### Locating the share of Sc replaced by Ga at which Sc2O3 (R-3c) attains a required band gap

We sought the share of Sc replaced by Ga at which the band gap of Sc2O3 (R-3c) reaches 3.05 eV, within 0.09 eV, using PBE+rVV10L calculations in VASP 6.6.1. The atomic positions and cell parameters used were those obtained from a previous PBE relaxation. Runs are available at 0, 37.5, 50, 75 and 100 % and at no other settings.

A calculation at 100 % gives a value of 2.36 eV. An undershoot at the very first run, which used the outermost setting, leaves a single direction open. Moving one step in that direction, to 75 %, gives 3.03 eV. With the target of 3.05 eV now matched within the tolerance, the search ends after two runs.